This search aims to find the thickness of a film with (101) faces at which Li2PdH4 (I4/mmm) attains an electron affinity of 3.085 eV, to within 0.040 eV, using PBE calculations in GPAW. Because the runs could be performed only at 3.7, 7.4, 11 and 14.7 Å, the search for the wanted value is restricted to these settings.

The first run, at 7.4 Å, gives 3.531 eV. Since the value is too high and one point gives no direction, we try 3.7 Å next, which yields 3.073 eV. After two runs, the setting 3.7 Å gives 3.073 eV, which meets the target of 3.085 eV.